### Screening of crystals that contain tin by volume per atom

The aim is to identify which of 13 crystals that contain tin has a volume per atom of 24.897 Å³ within 0.600 Å³. Candidates are calculated one after another with LDA in SIESTA. The mean atomic mass of each candidate is already known and is listed in the following table.

| candidate | structure | mean atomic mass (u) |
|---|---|---|
| LiNi3Cu3Sn | Amm2 | 62 |
| Si3Sn2C5 | R3m | 38 |
| PdSnSb2 | R3m | 117 |
| NbSnSe2S2 | P2/m | 72 |
| SiSn | P3m1 | 73 |
| SnO | wurtzite | 67 |
| ZrSn2Te3SeS2 | P3m1 | 95 |
| MgCdSn2O4 | Pm | 55 |
| NaSn2As2 | R-3m | 82 |
| GeSnTeSe | Pm | 99 |
| ScZnAlSnN4 | Pm | 39 |
| Ga2Cd3SnO8 | Cm | 52 |
| TiSnN2Cl2 | Pmm2 | 44 |

Among crystals that contain tin, earlier results show that the volume per atom is mostly larger where the mean atomic mass is higher. The candidates are chosen with this in mind.

For GeSnTeSe, the first candidate, the calculated volume per atom is 26.412 Å³. This result is above the target, so a crystal with a lower mean atomic mass is taken next: ZrSn2Te3SeS2, whose mean atomic mass is 95 u. It gives 26.092 Å³. The last result exceeds the target. A candidate with a lower mean atomic mass is therefore calculated: NaSn2As2 (82 u), which yields 24.894 Å³. The target is thereby met within the tolerance, and this crystal is taken as the one looked for.